The aim is to find, among 12 crystals of space group Pm-3m, one with a linear thermal expansion coefficient at 300 K of 16.0 ×10⁻⁶/K, within a tolerance of 0.4 ×10⁻⁶/K. The calculations use PET-OMAD-S in UPET and are done one candidate at a time. Earlier calculations give the bulk modulus for every candidate, as shown in the following table.

```
candidate,bulk modulus (GPa)
BaCa3S4,54.98
Y4As3P,84.56
SrCa3Se4,49.88
ScHf3N4,242.17
Sc3InB,75.11
Mg3ZnO4,172.73
Ba4TeSe3,35.76
YTi3N4,245.94
Sc3InC,99.40
ZrHf3C4,223.01
SrCa3Te4,33.45
Sr4TeSe3,45.59
```

In earlier results for crystals of space group Pm-3m, the linear thermal expansion coefficient at 300 K was mostly smaller when the bulk modulus was higher. The next candidate is chosen with this in mind.

1. First we calculate Y4As3P, which gives 7.0 ×10⁻⁶/K.
2. Too low. Moving to a lower bulk modulus, the search takes SrCa3Te4, at 33.45 GPa, which returns 20.7 ×10⁻⁶/K.
3. A straight line through the two latest results meets the target at a bulk modulus of about 50.98 GPa, so the next candidate is SrCa3Se4, at 49.88 GPa. It yields 16.1 ×10⁻⁶/K.

So this is the crystal that was looked for, and no further candidates need to be checked.